Calculations with PBEsol in VASP were run for Zr3TiO8 (I-42m) to find the share of Zr replaced by Hf giving a volume per atom of 10.78 Å³, within 0.02 Å³. The available settings were 0, 33.3, 66.7 and 100 %, and no runs were made at other values.

We started at 33.3 %, which gave 10.83 Å³. Because the value was too high and one run could not tell the direction, the next run was placed at 100 %. It gave 10.66 Å³. From the last two runs, a linear estimate placed the target near 53 %. We used the closest available setting, 66.7 %, and obtained 10.74 Å³. No setting met the requirement. The neighbouring settings 33.3 % and 66.7 % gave results on either side of 10.78 Å³, and both were outside the tolerance. 66.7 % came closest, at 10.74 Å³, and linear interpolation placed the target at roughly 52 %.